The search looks for the share of S replaced by Se that brings the lattice parameter a of SiS2 (CdI2 type) to 3.3849 Å within 0.0100 Å, using rVV10 calculations in the unnamed plane-wave code. Only the settings 0, 25, 50, 87.5 and 100 % are available for runs.

Starting at 0 %, the result is 3.3264 Å.

The first run used an end of the available range and gave a value below the target. Only settings on one side remain, so 50 % is run next. It gives 3.4370 Å.

The linear estimate from the last two runs is about 26 %. The next run uses the nearest available setting, 25 %, and gives 3.3801 Å.

With this result inside the tolerance, the search for 3.3849 Å is complete.